Among crystals that contain silicon: a crystal with a target minimum direct gap

For 12 crystals that contain silicon, a minimum direct gap of 6.367 eV is sought, within 0.200 eV. One candidate at a time is calculated, using HSE06 in VASP. For the structures, an earlier relaxation with r2SCAN was used. Known values of mean atomic mass are given for all candidates in the following table.

\begin{tabular}{lr}
\hline
candidate & mean atomic mass (u) \\
\hline
Si2Ge3Sn (Pmn2\_1) & 65.46 \\
SiGe7 (Amm2) & 67.06 \\
MgSiAs2 (I-42d) & 50.56 \\
Cu2HgSiSe4 (I-42m) & 83.96 \\
SiSn (P6\_3mc) & 73.40 \\
Y2Si2O7 (Fd-3m) & 31.45 \\
ZrHfTiSiO8 (P2) & 39.47 \\
SiGe4Sn (P2\_1) & 72.89 \\
Ti2SiGeO8 (Imm2) & 27.04 \\
Si4Ge11Sn (Pm) & 64.37 \\
ZrHfSi2O8 (Pm) & 37.82 \\
LuNbSiGeO8 (I-4m2) & 41.38 \\
\hline
\end{tabular}

Earlier results are available for crystals that contain silicon. They show that those with a higher mean atomic mass mostly have a smaller minimum direct gap, and the candidates are chosen accordingly.

The search begins with SiGe4Sn. It gives 0.550 eV.

Too low a value is found. Next comes Y2Si2O7, whose mean atomic mass is lower, at 31.45 u. The result is 6.862 eV.

From a straight line through the last two results, about 34.70 u is expected for the mean atomic mass. ZrHfSi2O8 is nearest among those left, with 37.82 u. It gives 6.066 eV.

The search ends without a match. From the results so far and the search rule, the wanted crystal should have a mean atomic mass between 31.45 u and 37.82 u. No untried candidate falls in this range. The closest result was obtained for ZrHfSi2O8, at 6.066 eV.